For Ru2SiGe (P2_1), the strain along [100] under uniaxial stress is adjusted until the calculated volume per atom lies within 0.01 Å³ of 14.10 Å³. All runs use MACE-MPA-0 in MACE 0.3.16. The set of permitted settings is restricted to 0, +1.5, +3 and +4.5 %.

At 0 % the calculation yields 13.95 Å³. It is known that stretching a crystal usually gives it more volume. With the present value too low, the next run uses +1.5 % and gives 14.02 Å³. A straight line through the last two runs reaches the target at about +3.2 %. The nearest available setting is +3 %, which gives 14.10 Å³. The result lies within the tolerance, so the search ends here.